Search log for GeSnSe2S2 (single layer): which strain along a shortest lattice vector under uniaxial stress gives an electron affinity of 5.450 eV, with a tolerance of 0.010 eV? Each point is an MS2 calculation in GPAW 26.7.0. Relaxation of the structures was done separately, with r2SCAN, ahead of these runs. Runs can be done at -2, -1, 0, +1 and +2 % only.

Run 1, at +2 %, comes out at 5.637 eV. With the starting run at the edge of the range and its value too high, all remaining candidates lie on one side. Result for 0 %: 5.522 eV.

From the last two runs, a linear estimate gives roughly -1.3 %. The closest setting that can be run is -1 %, and it yields 5.453 eV. That is within tolerance, so the search stops here.